**Finding the thickness of a hydrogen-capped film with (110) faces that gives C (diamond) the band gap we want**

Our task is to find the thickness of a hydrogen-capped film with (110) faces at which C (diamond) has a band gap of 2.67 eV, within 0.02 eV. We shall do this by running HSE06@PBE calculations in GPAW 26.7.0. The crystal structures used here had already been relaxed with PBEsol, which is a different method. You cannot pick any setting you like, though. A run can be carried out at 5, 10.1, 15.1 and 20.1 Å only.

We begin at 15.1 Å, which gives 2.72 eV.
This is above the target. To see which way to move, we need a second run, so we try 5 Å and get 3.19 eV.
The last step went the wrong way, so we try 20.1 Å, on the other side. It gives 2.68 eV.
That falls within the tolerance, and the search is complete.